In this search, the setting that changes is the strain along [1-100] under uniaxial stress, and the goal is a transverse strain of 0.3 % for CuAuSn2 (P-3m1), within 0.1 %. All runs use PBE in VASP. Only the following settings can be computed: -1.5, -0.75, +0.75 and +1.5 %.

The search opens at -1.5 %, with a result of 0.6 %. With the current result too high, physics offers a clear hint: a crystal that is stretched in one direction usually shrinks across it. Following that hint, the search moves to +0.75 %, which gives -0.3 %. If the result changed in a straight line, the target would lie at about -0.75 %. The run at -0.75 %, the nearest available setting, gives 0.3 %. This result is within the tolerance, which brings the search to an end.